Search over strain along [100] under uniaxial stress for a target volume per atom in Co3Cu3Sn2 (Pmm2)

Calculations with SevenNet-0 in SevenNet were run to find the strain along [100] under uniaxial stress that brought the volume per atom of Co3Cu3Sn2 (Pmm2) to 13.436 Å³ within 0.008 Å³. No runs could be made outside the settings -2.4, -1.2, 0, +1.2 and +2.4 %.

Run one was done at 0 % and gave 13.504 Å³. The last result was too high. The next setting, -1.2 %, was chosen on the side indicated by the fact that stretching a crystal usually gives it more volume. It gave 13.466 Å³. A straight-line estimate through the last two results gave roughly -2.1 %. Rounded to the nearest available setting, -2.4 %, this yielded 13.434 Å³. The result met the target of 13.436 Å³ within the tolerance, so no further runs were made.

All runs from the steps above were collected in the table below, earliest first.

| strain (%) | volume per atom (Å³) |
|---|---|
| 0 | 13.504 |
| -1.2 | 13.466 |
| -2.4 | 13.434 |